For Sb (R-3m), a strain normal to the plane of 1.51 % is wanted, with a tolerance of 0.30 %. The biaxial strain in the (0001) plane is changed from run to run, and the strain normal to the plane is calculated each time with r2SCAN in VASP. The choice of settings is limited, since a run can be set up only at -2.4, -1.2, +1.2 and +2.4 %.

A value of -1.38 % is found in the first run, which is made at +1.2 %. So far the result is too low. It is known that a crystal that is stretched in a plane usually gets thinner across it. Accordingly, -2.4 % is tried next, and 3.34 % is obtained.

If a straight line is drawn through the last two results, the target is reached at about -1.0 %. The run is made at the nearest available setting, -1.2 %, and gives 1.48 %. The result is close enough to the target, 1.51 %, and no further runs are needed. In total, three runs were made.